### The formation energy of crystals of space group Cmmm and the search for a wanted value

Which of 13 crystals of space group Cmmm has a formation energy of −0.8260 eV/atom, within 0.0900 eV/atom? Calculations with PBEsol in GPAW 26.7.0 answer this, one candidate at a time. The table below lists the mean atomic mass, already known, for each of the candidates.

```
candidate   mean atomic mass (u)
TaZn2                      103.9
NbMn                        73.9
Al3Fe5                      45.0
MnW                        119.4
Zr2W                       122.1
CeLuMgGe2                   96.9
TaHg2                      194.0
ZrTiNi4Si4                  48.6
TiPbO4                      53.2
TaCd2                      135.3
GeTeO4                      44.0
MnAl4NiRh2                  53.4
ZrTiS2O2                    39.2
```

Earlier results for crystals of space group Cmmm show that those with a higher mean atomic mass mostly have a higher formation energy as well, and this guides the choice among the candidates.

A first calculation, for Zr2W, gives 0.1458 eV/atom. Since the result exceeds the target, we turn to a lower mean atomic mass and take NbMn, with 73.9 u, which gives 0.0784 eV/atom. The value is above the target, and the next candidate is therefore ZrTiS2O2, whose mean atomic mass of 39.2 u is lower. Its result is −2.1548 eV/atom. A straight line through the last two results puts the target at a mean atomic mass of about 59.8 u. Of the candidates left, MnAl4NiRh2 comes nearest, with 53.4 u, and it gives −0.7390 eV/atom. This meets the target −0.8260 eV/atom within the tolerance, and the search among the crystals concludes after four runs.